Setting thickness of a film with (11-20) faces to reach a chosen surface energy in Cu3Au (R-3m)

At which thickness of a film with (11-20) faces does the surface energy of Cu3Au (R-3m) reach 1.203 J/m², within 0.006 J/m²? This is determined here through PET-OMat-S calculations in UPET 0.3.1. Only the settings 4, 5.4, 6.7 and 8.1 Å are accessible to the calculations.

The first run, at 4 Å, gives 1.319 J/m². An extreme setting was used for the first run, and the resulting value exceeded the target. The remaining settings all lie on one side of it. Of these, 5.4 Å came next and gave 1.242 J/m².

Moving further in the same direction, the next run is made at 6.7 Å, with the result 1.234 J/m². The direction was correct, though the step was too small. At 8.1 Å, further on, the value is 1.202 J/m². With this result inside the tolerance, the search stops.